Screening crystals that contain palladium by their longitudinal speed of sound

We have 14 crystals that contain palladium. We want one with a longitudinal speed of sound of 4.36 km/s, give or take 0.09 km/s. Each candidate is calculated separately with MACE-MPA-0 in MACE.

Before we start, let us look at what is known. Earlier calculations provide the mean nearest-neighbour distance of each candidate. The table lists them.

| candidate | structure | mean nearest-neighbour distance (Å) |
|---|---|---|
| PdPt3Te3Se5 | R3 | 2.6258 |
| Co3Pd3Si2Ge | P-6 | 2.3764 |
| Ni5Pd | C2/m | 2.4850 |
| NiAu2PdSn4 | P-3m1 | 2.7023 |
| FeCoNi5Pd | P4/mmm | 2.5059 |
| NiPd3Ge4 | Cc | 2.4756 |
| MnFe2Ni5Pd4 | Pmm2 | 2.5692 |
| FePdPt2 | P4/mmm | 2.7610 |
| MnFe2Ni6Pd3 | Pmm2 | 2.5454 |
| FeCo2Pd2 | I4/mmm | 2.5155 |
| LiMgPdSn | F-43m | 2.8192 |
| Pd4Se3O | I-42m | 2.2804 |
| Au3Pd5Sn8 | Pm | 2.7725 |
| FePdB2 | Imma | 2.0211 |

Earlier work on crystals that contain palladium gives us a hint. If the mean nearest-neighbour distance is larger, the longitudinal speed of sound is mostly lower. We follow this hint when choosing.

Let us begin with MnFe2Ni5Pd4. Its longitudinal speed of sound is 5.47 km/s. The result is above what we want. We turn to LiMgPdSn, which has a larger mean nearest-neighbour distance of 2.8192 Å. Its calculation gives 4.33 km/s. This crystal is the one we wanted. The search ends after two runs.